# Searching over the pressure for a wanted minimum direct gap of Zn3GaInO6 (R3m)

Which pressure gives Zn3GaInO6 (R3m) a minimum direct gap of 1.26 eV? A result within 0.01 eV counts as a hit. Runs are made with PBE in SIESTA. Settings in between cannot be run. The allowed settings are 0, 5, 10 and 15 GPa.

We start at 0 GPa. The result is 1.08 eV. The first run sits at one end of the available settings. Its value is too low. Settings on one side remain to be tried. Next comes 10 GPa, with a result of 1.26 eV. The tolerance is met. The search took two runs in total.